# Finding a crystal with a chosen lattice parameter c among crystals of space group P31m that contain phosphorus

Which of these 9 crystals of space group P31m that contain phosphorus has a lattice parameter c of 6.9220 Å, within 0.0800 Å? We find out by running PBE in Quantum ESPRESSO on one candidate at a time. We start with what we have, the mean atomic mass of every candidate:

\begin{tabular}{lr}
\hline
candidate & mean atomic mass (u) \\
\hline
B6Sb3AsP2 & 47.3 \\
GaIn5P6 & 69.1 \\
Ga5InAs3P3 & 65.1 \\
B6AsP2N3 & 20.3 \\
B6As2PN3 & 24.0 \\
AlGa2In3P6 & 58.1 \\
GaIn5As3P3 & 80.1 \\
Cd2BiPTe6 & 123.0 \\
Al2Ga3InP3N3 & 42.7 \\
\hline
\end{tabular}

For crystals of space group P31m that contain phosphorus, earlier results tell us something useful: when the mean atomic mass is higher, the lattice parameter c is mostly larger too. So we let the mean atomic mass steer the search.

1. We begin with B6Sb3AsP2 and get 5.7981 Å.
2. That is too low, so we pick a crystal with a higher mean atomic mass: GaIn5As3P3, at 80.1 u, which gives 6.9639 Å.

This crystal meets 6.9220 Å, and we need to look no further.